My question here is simple: what number of layers brings the band gap of GeSe (Pnma) to 0.906 eV, give or take 0.020 eV? To find out, I ran rev-vdW-DF2 calculations in Quantum ESPRESSO 7.5. The settings available to me were limited to 1, 2, 3 and 4 layers.

My first run, at 4 layers, gives 0.841 eV.
Because I had started at an extreme setting and fallen short, there was only one direction left to go. I moved to 2 layers and obtained 1.050 eV.
2 layers and 4 layers lie on either side of the target, so 3 layers is the natural next step. It gives 0.910 eV.
That is close enough to the target of 0.906 eV, so the search ends after three runs.